### Screening crystals of space group Pm-3m that contain sulfur for a target shear modulus

We have 12 crystals of space group Pm-3m that contain sulfur and want one whose shear modulus is 27.8 GPa, give or take 2.0 GPa. The shear modulus is calculated with VASP at the PBE level, one crystal at a time. Here is the mean nearest-neighbour distance of each candidate, as found in earlier calculations.

| candidate | mean nearest-neighbour distance (Å) |
|---|---|
| Pb4SeS3 | 3.0342 |
| K8SeS3 | 3.2548 |
| BaCd3S4 | 2.9139 |
| Li8SeS3 | 2.4926 |
| Rb8SeS3 | 3.4139 |
| Ge4TeS3 | 2.8091 |
| Ca4SO3 | 2.5600 |
| CaSn3S4 | 2.9051 |
| Y4P3S | 2.8154 |
| Na8SeS3 | 2.8666 |
| Ba4SeS3 | 3.2440 |
| Ca3SnS | 2.8768 |

We can use earlier results for crystals of space group Pm-3m that contain sulfur here: those with a larger mean nearest-neighbour distance mostly have a lower shear modulus, so this guides the choice. First, Li8SeS3: the calculation gives 31.1 GPa. That is too high, so we pick a crystal with a larger mean nearest-neighbour distance: Ca4SO3, whose mean nearest-neighbour distance is 2.5600 Å. It gives 59.6 GPa. For Ca4SO3, the result moved away from the target, not towards it. The mean nearest-neighbour distance clearly does not tell the whole story, so the search goes on. We are above the target, so we go to Pb4SeS3, whose mean nearest-neighbour distance is larger at 3.0342 Å. This gives 28.8 GPa. This lies within the tolerance, so we have found our crystal after three runs.